## How the biaxial strain in the (0001) plane sets the volume per atom of MnSnO3 (R-3)

At what biaxial strain in the (0001) plane does the volume per atom of MnSnO3 (R-3) reach 12.2 Å³, to within 0.1 Å³? Calculations with PBE in SIESTA 5.4.2 answer the question. The calculations can only be run at a fixed set of settings, however: -3, -1.5, 0, +1.5 and +3 %.

At 0 %, the starting point, the result is 12.6 Å³. Because stretching a crystal usually gives it more volume, a value that is too high points towards -1.5 %. Running that setting yields 12.4 Å³. A straight line through the last two runs reaches the target at about -3.0 %. The nearest available setting is -3 %, which gives 12.2 Å³. This falls within the tolerance of the target, and the search ends after three runs.

The table that follows brings together every run mentioned so far, in the order in which it was made.

| strain (%) | volume per atom (Å³) |
|---|---|
| 0 | 12.6 |
| -1.5 | 12.4 |
| -3 | 12.2 |